### Search among crystals that contain scandium for a target bulk modulus

Question: which of 17 crystals that contain scandium has a bulk modulus of 67.58 GPa, within 6.00 GPa? The bulk modulus is calculated with PET-OMAD-S in UPET, one candidate at a time. From earlier calculations, the candidates have the following values of volume per atom.

<table>
<tr><th>candidate</th><th>volume per atom (Å³)</th></tr>
<tr><td>ScTaB4 (Pmmm)</td><td>9.21</td></tr>
<tr><td>ScSb (rock salt)</td><td>24.42</td></tr>
<tr><td>Sc3SnC (Pm-3m)</td><td>17.97</td></tr>
<tr><td>YScInN3 (Imm2)</td><td>12.69</td></tr>
<tr><td>ScHfB4 (Pmmm)</td><td>9.77</td></tr>
<tr><td>ScCu (CsCl type)</td><td>16.53</td></tr>
<tr><td>ScAlO3 (R3c)</td><td>9.75</td></tr>
<tr><td>ScInAu2 (Heusler)</td><td>18.65</td></tr>
<tr><td>ScAl2GaN4 (P3m1)</td><td>11.59</td></tr>
<tr><td>ScPt2 (cubic Laves)</td><td>17.03</td></tr>
<tr><td>Sc4AsP3 (Pm-3m)</td><td>18.51</td></tr>
<tr><td>Y3ScNi4Bi4 (P-43m)</td><td>21.25</td></tr>
<tr><td>YScIn2N4 (Cm)</td><td>12.66</td></tr>
<tr><td>Sc4AlInN6 (Cmmm)</td><td>10.99</td></tr>
<tr><td>Cs2ScCuCl6 (P-3m1)</td><td>26.87</td></tr>
<tr><td>Sc3In2N5 (C2/m)</td><td>11.71</td></tr>
<tr><td>Sc4AlN5 (R-3m)</td><td>10.56</td></tr>
</table>

For crystals that contain scandium, earlier results indicate that the bulk modulus is mostly lower where the volume per atom is larger. The search uses this to decide which candidate to try. First candidate: YScIn2N4, with 171.21 GPa. Too high. Next is a crystal with a larger volume per atom, Y3ScNi4Bi4 at 21.25 Å³. Result: 85.95 GPa. By a straight line through the two latest results, the target lies near a volume per atom of 23.10 Å³. ScSb is closest among the rest, at 24.42 Å³, and gives 67.99 GPa. That matches 67.58 GPa. Search done after three runs.